At what pressure does the density of Al2Ga2Se3S (P3m1) come to 4.321 g/cm³, within 0.020 g/cm³? Calculations with r2SCAN+D3(BJ) in VASP provide the answer. I could run the calculations only at the following settings: 0, 1, 2, 3 and 4 GPa.

At 0 GPa, the first calculation yielded 4.020 g/cm³. The last result was too low, and because pressure raises the density, the following run used 2 GPa. It returned 4.249 g/cm³. From a straight line through the previous two runs, I estimated about 2.6 GPa. The nearest setting available was 3 GPa, where the value came out as 4.335 g/cm³. Since this value lies within the tolerance, no further runs were needed, and the search took three runs in total.